Among 10 films with (001) faces, the task is to find a crystal whose ionisation energy is 5.96 eV to within 0.10 eV. The ionisation energy is calculated with PBE, in CP2K, candidate by candidate. Each structure had first been relaxed with PBEsol.

The band gap of each candidate, from earlier calculations, is listed below.

| candidate | crystal structure | film | band gap (eV) |
|---|---|---|---|
| CaF2(001) | Pnma | 13.9 Å | 6.6 |
| ZrS2(001) | P2_1/c | 12.4 Å | 1.0 |
| LiScTe4(001) | P2_1/c | 13.9 Å | 0.5 |
| MnWO4(001) | P2/c | 5.0 Å | 1.9 |
| BiVO4(001) | I4_1/a | 8.7 Å | 1.9 |
| CsReN2F2(001) | C2/c | 6.1 Å | 1.8 |
| Na2S(001) | Pnma | 4.2 Å | 1.7 |
| RbCl(001) | rock salt | 13.1 Å | 4.8 |
| PdPtSe2S2(001) | P2_1/c | 5.6 Å | 0.7 |
| AlGaCu2O4(001) | Pnnm | 5.8 Å | 1.0 |

Earlier results suggest that, within films with (001) faces, the ionisation energy is mostly higher where the band gap is larger. This informs the next choice. Candidate one is AlGaCu2O4(001): 4.77 eV. As the value is below the target, MnWO4(001) is chosen next for its larger band gap of 1.9 eV. It yields 5.85 eV. That is too low. The next candidate has a larger band gap: RbCl(001) (4.8 eV), which gives 5.97 eV. That matches the target of 5.96 eV within the tolerance, so this is the crystal looked for, found after three runs.